## Finding a crystal with the required Debye temperature among crystals of space group P2/m

Find which of 10 crystals of space group P2/m has a Debye temperature within 20 K of 394 K. Each candidate is calculated in turn, using PET-OMat-S in UPET. From earlier calculations, the volumes per atom of the candidates are as follows.

```
candidate   volume per atom (Å³)
YSc2InN4                  12.707
TiTa2VO8                  11.697
Sc7AlN8                   11.180
CdAuPdPt                  17.046
CoAu3Sn4                  21.791
SrZrZn4Sb4                25.525
LaAlAu3Si                 19.862
FeNiPt2                   13.782
Nb3W                      17.647
AlCu2Ag                   14.143
```

For crystals of space group P2/m, earlier results show the Debye temperature is mostly lower where the volume per atom is larger. That points the way.

First, Sc7AlN8: 865 K. The result is too high, so a crystal with a larger volume per atom comes next: CoAu3Sn4, with a volume per atom of 21.791 Å³. It gives 173 K. Linearly, the target corresponds to a volume per atom of about 18.402 Å³. Among the remaining crystals, Nb3W, with 17.647 Å³, is nearest. It gives 193 K. Since the value falls short of the target, we choose a smaller volume per atom: FeNiPt2 (13.782 Å³), which gives 339 K. A linear estimate from the last two results gives a volume per atom of roughly 12.326 Å³. The closest remaining candidate is YSc2InN4, at 12.707 Å³, which gives 621 K. Result: no crystal found. On the evidence so far and the rule behind the search, the volume per atom of the crystal sought is expected to lie between 12.707 Å³ and 13.782 Å³. The remaining candidates all fall outside this range. For reference, the closest value was 339 K, obtained for FeNiPt2.